# Finding a crystal with a chosen band gap among crystals of three elements

This search looks among 9 crystals of three elements for one whose band gap is 1.816 eV within 0.200 eV, calculating candidates one by one with G0W0@HSE06 in VASP 6.6.1. The crystal structures used here had been relaxed beforehand with a different method, PBEsol.

The mean atomic mass is already known for every candidate and is listed in the table below.

```
candidate  structure  mean atomic mass (u)
NbCu3S4        P-43m                  51.5
ZnCd3Te4       P-43m                 114.1
ScCrO3           R3c                  29.0
KHS           Pmc2_1                  24.1
CsMnSb        P4/nmm                 103.2
Li4GeO4         Cmcm                  18.3
HgSnS2          P3m1                  95.9
RbMnSb        P4/nmm                  87.4
ZnGeAs2        I-42d                  72.0
```

Since earlier results for crystals of three elements show a higher mean atomic mass mostly accompanying a smaller band gap, the search among them relied on this tendency.

The search starts with ScCrO3, for which the band gap is 5.251 eV. The result is above the target, so ZnGeAs2, with a higher mean atomic mass of 72.0 u, is calculated next and gives 1.310 eV. The value falls short of the target, so the next candidate has a lower mean atomic mass. This is NbCu3S4, with 51.5 u, and it gives 2.900 eV. The guiding rule, applied to the results gathered so far, narrows the mean atomic mass of the wanted crystal to the range from 51.5 u to 72.0 u. None of the candidates left to try falls within it, so the screening stops short of its aim, the nearest value being the 1.310 eV found for ZnGeAs2.